This search runs through 10 crystals of space group Amm2 that contain oxygen one by one. It stops at a formation energy of -3.15 eV/atom, within 0.07 eV/atom. All calculations use SCAN in VASP 6.6.1.

The mean nearest-neighbour distance of every candidate is known from earlier calculations. It is listed below.

```
candidate	mean nearest-neighbour distance (Å)
BaSrZr2O6	2.24
MgCd3O4	2.07
KZr2AlO6	1.96
KNbO3	2.10
BaCaZr2O6	2.16
KYSn2O6	2.13
KScZr2O6	2.09
MgZn3O4	1.94
BaZr2PbO6	2.17
TaSbO5	1.92
```

Earlier results for crystals of space group Amm2 that contain oxygen show a trend. Those with a larger mean nearest-neighbour distance mostly have a lower formation energy. This guides the choice.

The search starts with TaSbO5. The result is -2.24 eV/atom. That is too high. The next candidate has a larger mean nearest-neighbour distance: MgCd3O4, at 2.07 Å. It gives -1.58 eV/atom. Against expectation, MgCd3O4 moved the result away from the target. The mean nearest-neighbour distance does not explain everything. With the value too high, BaSrZr2O6 is chosen next for its larger mean nearest-neighbour distance of 2.24 Å. Its result is -3.66 eV/atom. The linear estimate calls for a mean nearest-neighbour distance near 2.20 Å. The closest remaining candidate is BaZr2PbO6, with 2.17 Å. The result is -3.21 eV/atom. The result matches -3.15 eV/atom. This crystal is the answer.